Which of 12 crystals of space group I-4m2 that contain sulfur has a transverse speed of sound of 1.644 km/s within 0.040 km/s? To answer this, candidates were calculated one after another using PBEsol as implemented in VASP. The following table lists, for each candidate, the mean nearest-neighbour distance established in earlier calculations.

| candidate | mean nearest-neighbour distance (Å) |
|---|---|
| Ga2CuSbS2 | 2.3716 |
| Mg3Be2Se4S | 2.3809 |
| Mg2Zn3SeS4 | 2.3768 |
| Be5SeS4 | 2.1130 |
| Mg4CdS5 | 2.4534 |
| Mg2HgSe2S | 2.5316 |
| MgHg2S3 | 2.4984 |
| KMnAgS2 | 2.6869 |
| Mg4CdSe3S2 | 2.5106 |
| Zn3Se2S | 2.3870 |
| Cd3Te2S | 2.6847 |
| Cd5TeSe2S2 | 2.6063 |

Among crystals of space group I-4m2 that contain sulfur, a larger mean nearest-neighbour distance has in earlier results mostly gone with a lower transverse speed of sound. The selection of candidates was guided accordingly. We began with Cd5TeSe2S2, obtaining a transverse speed of sound of 1.698 km/s. As the result exceeds the target, we turned to Cd3Te2S, whose mean nearest-neighbour distance is larger (2.6847 Å). The calculated value is 1.618 km/s. Its value matches the target of 1.644 km/s within the tolerance, so this is the crystal being looked for.